The question was which of 9 crystals of space group P4/nmm has an elastic constant C44 of 67 GPa, to within 4 GPa. I calculated the elastic constant C44 for one candidate at a time with PET-MAD-S 1.6 in UPET 0.3.1.

The candidates' mean nearest-neighbour distances, from calculations done earlier, are set out in this table:

| candidate | mean nearest-neighbour distance (Å) |
|---|---|
| ZrSiO | 2.2419 |
| CaIF | 2.6714 |
| TiWN | 2.1808 |
| CaCdBiF | 2.6982 |
| LiBe2Ge2 | 2.3864 |
| PdMoGe | 2.5501 |
| SrSiN2 | 1.9770 |
| ZrWN | 2.2445 |
| CaPdBN | 1.8420 |

For crystals of space group P4/nmm, previous results suggest that where the mean nearest-neighbour distance is larger, the elastic constant C44 is mostly lower. I let that guide the search.

The first candidate was LiBe2Ge2, with an elastic constant C44 of 30 GPa. Being below the target, this pointed towards a smaller mean nearest-neighbour distance, so I took TiWN next, with a mean nearest-neighbour distance of 2.1808 Å, and got 103 GPa. Drawing a straight line through the two latest results gives about 2.2822 Å for the mean nearest-neighbour distance. ZrWN, at 2.2445 Å, is the nearest of the remaining crystals, and its result was 65 GPa. This crystal fits the target, so no further candidates needed checking.